The task was to find, by calculation with SevenNet-l3i5 in SevenNet, the biaxial strain in the (001) plane at which ThTc2Si2 (I4/mmm) has a strain normal to the plane of 2.2 % within 0.2 %. Keep in mind that we can run it at -1.6, -0.8, +0.8 and +1.6 %, and at no other setting.

I started at +0.8 %, which gave −1.0 %.

Up to now the value is too low. It is known that a crystal that is stretched in a plane usually gets thinner across it. Following that, the search moves on to −1.6 %, where the result is 2.3 %.

That meets the target within the tolerance, so there was no need to go further. In all, the search used two runs.